### Searching crystals that contain vanadium for a wanted formation energy

Among 13 crystals that contain vanadium, we look for one whose formation energy comes to −0.553 eV/atom, with a tolerance of 0.100 eV/atom. We compute the formation energy candidate by candidate, using r2SCAN in the unnamed plane-wave code. The following table shows the volume per atom of the candidates, which earlier calculations provide.

```
candidate	structure	volume per atom (Å³)
VSi2	P6_422	12.492
Ti6TaVC4	Cm	13.011
VPt2	Immm	14.404
VO2	Pnma	10.547
NbV3	P4/mmm	14.509
VSnO4	P-42_1m	10.900
TaVRuW	F-43m	15.038
BiVO4	P4/mmm	10.732
Ba2SrV3O9	P-3m1	11.908
VNi2	Immm	11.100
Ta3VN4	P-6m2	10.265
VMoSi2C4	P3m1	11.136
TaVC2	R3m	12.616
```

The choice follows a trend from earlier results. In crystals that contain vanadium, the formation energy is mostly higher when the volume per atom is larger.

The first candidate is NbV3, and its formation energy is 0.065 eV/atom. Because the result is too high, we move to a smaller volume per atom and choose Ti6TaVC4 (13.011 Å³). Its result is −0.724 eV/atom. The value falls short of the target. We therefore try VPt2, which has a larger volume per atom of 14.404 Å³, and obtain −0.600 eV/atom. That is close enough to −0.553 eV/atom, and the search ends with this crystal.